### The pressure at which Si3N4 (I-43d) attains a given density

Calculations with PBEsol in VASP 6.6.1 serve to find the pressure at which the density of Si3N4 (I-43d) equals 3.586 g/cm³ within 0.010 g/cm³. Runs could be performed at 0, 3, 6 and 12 GPa and at no other settings.

At 6 GPa, the first run yields 3.539 g/cm³.

Since pressure raises the density and the present value is too low, 12 GPa is the natural next setting. It yields 3.613 g/cm³. Between the neighbouring settings 6 GPa and 12 GPa the value passes through the target of 3.586 g/cm³, but neither result is within the tolerance. Of the two, 12 GPa comes closest, with 3.613 g/cm³. Interpolating linearly, the target would be reached near 9.8 GPa.